## The pressure at which Al2B3PN4 (Cm) reaches a given minimum direct gap

Search for the pressure that brings the minimum direct gap of Al2B3PN4 (Cm) to 0.74 eV, within 0.03 eV. The values are calculated with rev-vdW-DF2 in VASP. The set of possible settings is fixed. It consists of 0, 1.5, 3, 4.5 and 6 GPa.

First run: 0 GPa, giving 1.23 eV.

A value that is too high at an end setting leaves one direction open. The search takes that direction. 3 GPa gives 0.96 eV.

By a linear estimate the target lies near 5.4 GPa. The nearest setting available is 6 GPa. Result: 0.73 eV.

The tolerance is met. The search stops here.